The search covers 14 crystals of space group I4/mcm, and ends when a candidate with a maximum instantaneous d-shell moment of 1.366 μB, within 0.040 μB, is found. Each PBEsol+DMFT calculation is done in w2dynamics. The crystal structures were relaxed beforehand with r2SCAN. The DMFT results are for the paramagnetic state at 600 K. The candidates and their maximum lasting d-shell moment, taken from earlier calculations, are shown below.

```
candidate  max. lasting moment of a d shell (μB)
FeSn2                                        1.5
CoSn2                                        0.2
Ni2B                                         0.1
Ta2Ni                                        0.0
Cr2C                                         0.2
FePb2                                        2.4
Al5Ni                                        0.0
Ti2Ni                                        0.2
SrRuO3                                       1.2
Co2B                                         0.5
Hf2Co                                        0.1
Mn2P                                         0.7
VMo4Si2Ge                                    0.2
CoGe2                                        0.1
```

Earlier results for crystals of space group I4/mcm show that those with a larger maximum lasting d-shell moment mostly have a larger maximum instantaneous d-shell moment, which guides the choice of candidate. SrRuO3 is tried first and gives 1.845 μB. This is too high, so a crystal with a smaller maximum lasting d-shell moment is tried next: Co2B, whose maximum lasting d-shell moment is 0.5 μB. It gives 1.493 μB. Since this lies above the target, the next candidate is CoSn2, with a smaller maximum lasting d-shell moment of 0.2 μB. It gives 1.392 μB. The search is complete after three runs, as this is the crystal sought.